# Candidates from crystals that contain lithium with a target formation energy

The aim is to find, among 15 crystals that contain lithium, one with a formation energy of −0.70 eV/atom, within 0.10 eV/atom. Candidates are calculated one by one with PBEsol in VASP.

From earlier calculations, the volume per atom values are as follows.

```
candidate      structure  volume per atom (Å³)
LiTiV2O6              Cm                  10.3
Rb2LiTe3            Cmcm                  41.1
LiIn2Ir          Heusler                  16.7
Li2CrSe2           P-4m2                  20.4
LiCO2             P2_1/c                   9.3
BaLiTiNbO6         F-43m                  12.3
RbLiNb2O6            R32                  12.3
Li4AlCu2Ag          R-3m                  13.5
Li2Mg        cubic Laves                  19.6
Sr4Li4Al3Sn         P3m1                  27.6
NaCa6LiN2          P-6m2                  28.1
Li2Sb             P4/nmm                  19.4
LiLaSn2O6          I-42m                  12.6
LiTi2InO6             R3                  10.8
LiTaTlP3            Ama2                  19.0
```

Trend from earlier results, limited to crystals that contain lithium: larger volume per atom, mostly higher formation energy. Candidates are picked accordingly.

Run 1 is LiLaSn2O6. Its formation energy is −2.18 eV/atom. To bring the value up, Sr4Li4Al3Sn is taken next, with a larger volume per atom of 27.6 Å³. It gives −0.18 eV/atom. Linear estimate: volume per atom about 23.7 Å³. Nearest remaining candidate: Li2CrSe2, at 20.4 Å³. Result: −0.72 eV/atom. This is the crystal sought, and the search ends.